# ZrMo2O8 (C2/c): finding the biaxial strain in the (010) plane that gives the wanted density

The density of ZrMo2O8 (C2/c) should come to 4.77 g/cm³ (tolerance 0.01 g/cm³). The biaxial strain in the (010) plane is varied, and each setting is calculated with vdW-DF-cx in SIESTA 5.4.2. The available settings are -3, -1.5, 0, +1.5 and +3 %, and no others can be run.

At +1.5 % the result is 4.71 g/cm³. So far the value is too low. Known from physics: stretching a crystal usually lowers its density. Next run uses 0 % and gives 4.77 g/cm³. That is within the tolerance of the target, so the search stops here.